We look for a crystal among 14 crystals of space group R-3m whose density of states near the Fermi level is 0.58 states/eV per atom, to within 0.03 states/eV per atom. Each candidate is calculated separately with PBEsol, using Elk 10.4.9. Before these calculations, all structures were relaxed with r2SCAN.

Each candidate is listed below with its mean atomic mass, which is known in advance.

| candidate | mean atomic mass (u) |
|---|---|
| ScNbC2 | 40 |
| Zr5C2N3 | 52 |
| PtIr | 194 |
| Ca2N | 31 |
| SiSn | 73 |
| TiNbC2 | 41 |
| Mo2N | 69 |
| TaWSi2 | 105 |
| TaMoSi2 | 83 |
| ZrWN2 | 76 |
| GaInSb2 | 107 |
| CrB3 | 21 |
| LiIn | 61 |
| Ta2C | 125 |

Previous results for crystals of space group R-3m suggest a rule we can use here: a higher mean atomic mass mostly comes with a higher density of states near the Fermi level. We pick candidates accordingly.

1. We start with Ca2N and obtain a density of states near the Fermi level of 0.30 states/eV per atom.
2. Since we are below the target, we move to a higher mean atomic mass. Mo2N, at 69 u, gives 0.57 states/eV per atom.

This crystal is therefore the one we were looking for, and the search ends after two runs.